Goal: find which of 12 films with (100) faces comes to an ionisation energy of 3.3 eV, within 0.1 eV. I ran PBE in VASP 6.6.1, one candidate after another. The table below gives the band gap of each candidate, taken from earlier calculations.

| candidate | crystal structure | film | band gap (eV) |
|---|---|---|---|
| SnCO4(100) | I-4 | 9.7 Å | 2.02 |
| ZrTiO4(100) | I-4m2 | 7.8 Å | 2.93 |
| AlIn4P5(100) | Imm2 | 4.1 Å | 1.91 |
| YTiO3(100) | Pnma | 5.7 Å | 0.26 |
| Zn5TeSe2S2(100) | I-4m2 | 4.0 Å | 1.78 |
| Ga2In3As5(100) | I-4m2 | 4.3 Å | 1.07 |
| Al3As2P(100) | I-4m2 | 10.0 Å | 0.83 |
| TiO2(100) | rutile | 11.6 Å | 2.03 |
| AlIn2Sb3(100) | I-4m2 | 4.6 Å | 1.05 |
| CuSbS2(100) | Pnma | 9.2 Å | 0.36 |
| TaVO5(100) | Pmn2_1 | 3.8 Å | 2.20 |
| NaCuO2(100) | C2/m | 5.7 Å | 0.51 |

I chose the next candidate using a trend from earlier results for films with (100) faces: where the band gap is larger, the ionisation energy is mostly higher as well. For TiO2(100), the first one I calculated, the ionisation energy is 7.6 eV. Since the result is above the target, I picked CuSbS2(100), with a smaller band gap of 0.36 eV. Its result is 4.5 eV. That is too high, so next is a crystal with a smaller band gap: YTiO3(100), with 0.26 eV. It gives 3.3 eV. That matches the target of 3.3 eV within the tolerance, so this crystal is the one, found after three runs.